The problem is to find the biaxial strain in the (010) plane at which the volume per atom of AuSn4 (Ccce) reaches 24.943 Å³, within 0.020 Å³. Calculations with PET-OMAD-S in UPET 0.3.1 are used to answer it. Only the settings -0.8, 0, +0.8 and +1.6 % may be used for runs. Intermediate values are not accessible.

Starting at 0 %, we obtain 24.797 Å³. As the value found so far is too low and stretching a crystal usually gives it more volume, the search continues with +1.6 %. The result at this setting is 25.106 Å³. From a linear estimate based on the last two runs, the target should be reached at about +0.76 %. The run at +0.8 %, the nearest possible setting, gives 24.947 Å³. The result is within the tolerance, so the target of 24.943 Å³ is met and no further runs are needed.

For reference, the table below lists every run described above, in the order in which it was made.

| strain (%) | volume per atom (Å³) |
|---|---|
| 0 | 24.797 |
| 1.6 | 25.106 |
| 0.8 | 24.947 |